### Searching crystals that contain copper for a crystal with the maximum atomic spin moment I need

Among 15 crystals that contain copper, I looked for one with a maximum atomic spin moment of 4.6 μB (within 0.2 μB), calculating the candidates one after another with PBE+U in VASP 6.6.1.

From earlier calculations, the volume per atom of each candidate is already known:

| candidate | volume per atom (Å³) |
|---|---|
| VCu2SiO5 (P2_1) | 11.03 |
| Zr2FeCuF11 (C2/m) | 14.79 |
| NaV6Cu2O12 (P-3) | 11.22 |
| KCoCu2F7 (C2/c) | 14.16 |
| LaV4Cu3O12 (C2/m) | 10.48 |
| Nb2Fe2Cu2O9 (P-3c1) | 11.40 |
| ZnCrCu2O4 (C222_1) | 13.93 |
| V2Cr2Cu2O11 (C2/m) | 12.15 |
| MnCu2GeO4 (Pc) | 14.17 |
| Cs2FeCuF6 (P-3m1) | 19.37 |
| Mn3CuO2F6 (P2_1/c) | 12.12 |
| CoCu2O3 (P2_1/m) | 10.57 |
| Gd7Cu8Ge10 (Cmmm) | 18.69 |
| Gd2HfCu9 (R-3m) | 16.37 |
| Rb2FeCuF6 (I4/mmm) | 16.05 |

Since earlier results for crystals that contain copper show that a larger volume per atom mostly comes with a larger maximum atomic spin moment, that relation is used to decide which candidate to try.

First up is Gd2HfCu9, with a result of 6.9 μB. Being too high, this calls for a candidate with a volume per atom that is smaller. V2Cr2Cu2O11, at 12.15 Å³, gives 2.0 μB. The last two results, joined by a straight line, suggest a volume per atom of about 14.39 Å³. That makes MnCu2GeO4 the next choice, with 14.17 Å³, and it returns 4.6 μB. Since this meets the target value 4.6 μB, the search is finished.